The task is to find, among 11 films with (110) faces that contain germanium, one whose work function is 4.91 eV within 0.04 eV. Calculations use PBEsol in GPAW, one crystal at a time.

For each candidate, the mean nearest-neighbour distance from earlier calculations is as follows.

| candidate | crystal structure | film | mean nearest-neighbour distance (Å) |
|---|---|---|---|
| BeCoNiGe(110) | F-43m | 5.8 Å | 2.2980 |
| CaBe2Ge2(110) | P4/nmm | 8.0 Å | 2.4423 |
| Li2ZnGe(110) | F-43m | 8.6 Å | 2.5556 |
| NiRu2Si2Ge(110) | P4/mmm | 4.2 Å | 2.4359 |
| Co2NiGe(110) | Heusler | 5.9 Å | 2.3865 |
| MoSiGe(110) | I4mm | 6.9 Å | 2.5659 |
| ZrPtGe(110) | half-Heusler | 6.5 Å | 2.5818 |
| CoPtSiGe(110) | P4mm | 4.6 Å | 2.3298 |
| TiNbGe4(110) | F222 | 4.3 Å | 2.5899 |
| WMoGe4(110) | Cmme | 8.1 Å | 2.5331 |
| VWGe4(110) | C2/m | 6.1 Å | 2.5692 |

The choice is guided by earlier results for films with (110) faces that contain germanium: where the mean nearest-neighbour distance is larger, the work function is mostly smaller.

Calculated first, ZrPtGe(110) has a work function of 4.12 eV.

Too low, so next is NiRu2Si2Ge(110), with its smaller mean nearest-neighbour distance (2.4359 Å). It comes out at 4.94 eV.

That matches the target of 4.91 eV, so this is the crystal sought. The search ends after two runs.